# Finding a crystal with a set formation energy among crystals of four elements

We are looking among 12 crystals of four elements for one with a formation energy of −2.84 eV/atom, to within 0.10 eV/atom. Each candidate is calculated separately with MACE-MPA-0 in MACE 0.3.16.

The following table collects the volume per atom of the candidates from earlier calculations.

<table>
<tr><th>candidate</th><th>structure</th><th>volume per atom (Å³)</th></tr>
<tr><td>Zr2SiGeS8</td><td>Pmmm</td><td>21.46</td></tr>
<tr><td>BaSrSb2O6</td><td>Cm</td><td>15.42</td></tr>
<tr><td>KSn2BiO6</td><td>P4/mmm</td><td>13.72</td></tr>
<tr><td>BaMgC2O6</td><td>R-3c</td><td>12.83</td></tr>
<tr><td>ZnCdSn2O4</td><td>Imm2</td><td>19.30</td></tr>
<tr><td>CdPb6Te5Se2</td><td>R3m</td><td>43.46</td></tr>
<tr><td>Ba3Zr2TiO9</td><td>P4/mmm</td><td>14.69</td></tr>
<tr><td>Mg8TeSe3S4</td><td>P3m1</td><td>26.01</td></tr>
<tr><td>NaLiAl2O4</td><td>C222_1</td><td>12.05</td></tr>
<tr><td>In2Au2SnSb</td><td>P-4m2</td><td>25.83</td></tr>
<tr><td>Al2In6SbAs7</td><td>Amm2</td><td>28.73</td></tr>
<tr><td>Mg2Ge2AsP3</td><td>C2</td><td>23.03</td></tr>
</table>

Earlier results tell us that for crystals of four elements, the formation energy is mostly higher when the volume per atom is larger. That guides the choice here.

Our first calculation is for In2Au2SnSb: −0.16 eV/atom.

Above target, so we go to NaLiAl2O4, whose volume per atom is smaller at 12.05 Å³. Result: −2.78 eV/atom.

That meets the target of −2.84 eV/atom within the tolerance, and the search stops here.